The aim was to find the share of C replaced by Ge at which the lattice parameter a of C (diamond) reached 5.336 Å, within 0.100 Å. This was answered with LDA calculations in CP2K 2026.2. Only the settings 0, 62.5, 87.5 and 100 % were available for the runs.

A first run at 62.5 % gave 4.787 Å.

The value was too low. With only one run, the direction was unknown, so a second run followed at 87.5 %, giving 5.323 Å.

The result fell within the tolerance, and no further runs were needed.